Among 13 crystals that contain mercury, we search for one with a heat capacity at 300 K of 18.3 J/(K·mol of atoms), within 0.1 J/(K·mol of atoms). Candidates are calculated one at a time with PET-OMAD-S in UPET. The candidates, with their known mean atomic mass:

| candidate | mean atomic mass (u) |
|---|---|
| HgAl2Se4 (I-4) | 81.49 |
| Cd2HgS3 (P3m1) | 86.93 |
| In2HgTe4 (I-4) | 134.38 |
| Al2HgTe4 (I-4) | 109.28 |
| HgCdTe2 (P3m1) | 142.05 |
| HgAs2O6 (P-31m) | 49.60 |
| Li2HgI4 (P-42m) | 103.15 |
| Na2HgO2 (I4/mmm) | 55.71 |
| Y2ZnHg (Heusler) | 110.95 |
| MgHgS2 (R3m) | 72.25 |
| NiCu2Hg (P4/mmm) | 96.59 |
| TlHg (CsCl type) | 202.49 |
| Cu2HgI4 (P-42m) | 119.33 |

In crystals that contain mercury, earlier results link a higher mean atomic mass mostly to a higher heat capacity at 300 K. This trend guides which candidate comes next. The heat capacity at 300 K of MgHgS2, the first candidate, comes out as 22.8 J/(K·mol of atoms). Since the value exceeds the target, HgAs2O6 follows, with a lower mean atomic mass (49.60 u) and a result of 18.3 J/(K·mol of atoms). This is within tolerance of the target, 18.3 J/(K·mol of atoms), so this crystal is the one sought. The search took two runs.